The aim here is a density of 5.25 g/cm³ for Zn4TeSe2S (P-42m), to within 0.01 g/cm³, by adjusting the share of Zn replaced by Cd. Each trial is a calculation with PBEsol in VASP 6.6.1. The calculations can only be carried out at a fixed set of settings, namely 0, 25, 50, 75 and 100 %.

At 100 %, the starting point, the result is 5.54 g/cm³. The first run already used a setting at one end of the available range, and its result came out too high. That leaves only settings on one side to try, so the next run uses 50 %. It gives 5.44 g/cm³.

Continuing in the same direction, to 0 %, gives 5.25 g/cm³, since the previous step had not gone far enough. This result is within the tolerance, which brings the search to an end.